Goal: an electron affinity of 1.43 eV, with a tolerance of 0.20 eV. Candidates: 12 films with (0001) faces. Method: r2SCAN+rVV10 in VASP, one crystal per run. All crystals were relaxed with PBE first.

Candidates and their band gap, from earlier calculations:

```
candidate,crystal structure,film,band gap (eV)
SnO2(0001),P3_221,10.6 Å,2.121
In2S3(0001),R-3c,11.9 Å,1.234
MgSiO3(0001),R-3,9.1 Å,4.696
GeO2(0001),P3_221,9.6 Å,3.808
Si15Sb2N18(0001),–,"7 Å, Sb at the surface",1.699
In2O3(0001),R-3c,7.4 Å,1.997
Al2O3(0001),R-3c,13.1 Å,5.482
Si3N4(0001),P6_3/m,7.3 Å,2.268
La2O3(0001),P-3m1,6.2 Å,4.356
SiO2(0001),P3_221,9.2 Å,4.034
SiSn(0001),P-6m2,"21.1 Å, H-capped",0.366
Te(0001),P3_121,6.0 Å,0.498
```

For films with (0001) faces, a larger band gap has mostly come with a smaller electron affinity in earlier results, and the choice uses this.

The first candidate is Te(0001). Its electron affinity comes out as 5.31 eV.

Above target, so La2O3(0001) is chosen for its larger band gap of 4.356 eV. It yields 1.53 eV.

The search ends here, after two runs. This crystal is the one sought.